### The density of La2TiRuO6 (Fm-3m) versus the pressure, and where it meets the target

At what pressure does La2TiRuO6 (Fm-3m) get a density of 7.88 g/cm³, within 0.02 g/cm³? Calculations with LDA in VASP answer that. The available runs are at 0, 5, 10 and 15 GPa, and computing at any other setting was not possible.

The first run, at 0 GPa, gives 7.44 g/cm³.

Given that pressure raises the density and that the result is too low, 5 GPa is next. That run returned 7.60 g/cm³.

Based on a straight line through the previous two runs, about 13.8 GPa should do it. Running at 15 GPa, the nearest option, gives 7.88 g/cm³.

That matches 7.88 g/cm³ within tolerance, so the search is done.